We look for the biaxial strain in the (001) plane at which FeNi3B3 (Cc) has a maximum atomic spin moment of 1.255 μB. A deviation of up to 0.005 μB is accepted. Each run is a PBE calculation with VASP 6.6.1. The list of possible settings is fixed: -1.6, -0.8, 0, +0.8 and +1.6 %. Runs at other settings are not possible.

Run 1 is at −0.8 % and gives 1.206 μB. We are below the target. With one point the direction is unclear, so the next run is at +0.8 %. It yields 1.254 μB. The result falls within the tolerance. The search is done, with two runs in total.